The question is at which pressure the lattice parameter c of PtRu (WC type) reaches 4.3342 Å, within 0.0010 Å. I answer it with PBEsol calculations in Quantum ESPRESSO. The available runs cover 0, 2, 4, 6 and 8 GPa, with nothing in between.

Starting at 0 GPa, I get a value of 4.3642 Å. At this point the result is too high, and pressure usually shortens the lattice parameters. That points to 4 GPa, and the run there gives 4.3489 Å. Drawing a straight line through the last two results, I expect the target near 7.8 GPa. I run the nearest available setting, 8 GPa, and get 4.3344 Å. That is within the tolerance, and the search stops here.